Among 13 crystals that contain zirconium, which one has a longitudinal speed of sound of 6.635 km/s, within 0.080 km/s? We calculate the longitudinal speed of sound one candidate at a time with PBE in VASP 6.6.1.

Here is the volume per atom for each candidate, taken from earlier calculations:

\begin{tabular}{lrr}
\hline
candidate & structure & volume per atom (Å³) \\
\hline
BaCaZr2O6 & Fm-3m & 14.659 \\
Ba2ZrSnO6 & P4/mmm & 14.923 \\
ZrNiRuSi2 & I-4m2 & 14.698 \\
ZrTiN & Pmn2\_1 & 14.324 \\
ZrGeO4 & P4/nbm & 10.597 \\
ZrIr3 & Cu3Au type & 15.735 \\
ScZrRu6C2 & P4/mmm & 13.609 \\
ZrCoP & half-Heusler & 15.440 \\
ZrC & zinc blende & 16.505 \\
ZrHfPb2O6 & Cm & 14.831 \\
ZrAl3 & I4/mmm & 17.470 \\
ZrO2 & I4\_1/amd & 14.593 \\
Zr2SiSnO8 & I-4m2 & 12.416 \\
\hline
\end{tabular}

For crystals that contain zirconium, earlier results show that the volume per atom and the longitudinal speed of sound mostly move in opposite directions, with a larger volume per atom going along with a lower longitudinal speed of sound, and that guides the search. The first candidate is BaCaZr2O6, with a longitudinal speed of sound of 7.248 km/s. The result is too high, so a crystal with a larger volume per atom comes next: ZrIr3, with a volume per atom of 15.735 Å³. It gives 5.188 km/s. Following a straight line through the last two results lands at a volume per atom near 14.979 Å³. Ba2ZrSnO6, at 14.923 Å³, is the nearest remaining match, and it gives 6.364 km/s. Drawing a straight line through the last two points, the target should sit near a volume per atom of 14.736 Å³. The closest remaining candidate is ZrNiRuSi2, at 14.698 Å³, which gives 6.634 km/s. So this is the crystal we were looking for.